We want to find the strain along [100] under uniaxial stress that brings the transverse strain of ZrSi5N8 (I-4) to -0.469 %, give or take 0.080 %, using PET-OMAD-S in UPET. Runs can be done at -1.6, -0.8, +0.8 and +1.6 %, but not at any setting in between or beyond.

A first calculation at +1.6 % yields -1.162 %. So far the value is too low. Since a crystal that is stretched in one direction usually shrinks across it, the next setting to try is -0.8 %, which gives 0.311 %. Drawing a straight line through the last two points puts the target near +0.47 %, so we run at +0.8 %, the closest setting available, and get -0.480 %. That falls close enough to -0.469 %, and the search is done.